The aim is to find the strain along [11-20] under uniaxial stress at which the mean nearest-neighbour distance of AlBN2 (P3m1) reaches 1.6410 Å, within 0.0008 Å. This is determined from PBEsol calculations in GPAW. Only the following settings can be computed: -3, -2, -1 and 0 %.

The first run, at −1 %, gives 1.6366 Å.

The value so far is too low. Since stretching a crystal usually moves its atoms apart, the next setting is 0 %, which gives 1.6415 Å. This meets the target within the tolerance. The search ends after two runs.